Among 12 crystals that contain manganese, one with a density of states near the Fermi level of 0.70 states/eV per atom, within 0.01 states/eV per atom, was sought. Each candidate was calculated in turn with PBEsol in GPAW 26.7.0.

The table below lists the volume per atom of each candidate, taken from earlier calculations.

| candidate | volume per atom (Å³) |
|---|---|
| MnFeNiPd (P4mm) | 12.6 |
| Mn2GaB (Pmn2_1) | 11.0 |
| LaMnAu2 (P4/mmm) | 20.2 |
| Mn2FeNi4Pt (Pmm2) | 11.5 |
| MnFe2CoPt2 (P4/mmm) | 13.0 |
| V2MnCo (P4/mmm) | 11.6 |
| MnInNiAu (F-43m) | 15.4 |
| MnS (wurtzite) | 21.2 |
| MnCrSi2 (Pmn2_1) | 11.6 |
| MnPbAsP (P3m1) | 20.2 |
| MnCoNiPd (Pmm2) | 12.2 |
| BaNbMnP2 (I-4m2) | 20.1 |

The choice was guided by earlier results for crystals that contain manganese, in which a larger volume per atom mostly went with a lower density of states near the Fermi level. The calculation for BaNbMnP2, taken first, gave 0.53 states/eV per atom. Since the value fell short of the target, MnInNiAu, with its smaller volume per atom of 15.4 Å³, was taken next, giving 0.57 states/eV per atom. This was too low, so a crystal with a smaller volume per atom came next: MnFeNiPd, whose volume per atom was 12.6 Å³. It gave 0.72 states/eV per atom. A straight line through the last two results put the target at a volume per atom of about 13.0 Å³. Of the candidates left, MnFe2CoPt2 came nearest, at 13.0 Å³, and gave 0.70 states/eV per atom. This crystal met the target within the tolerance, so the search ended here.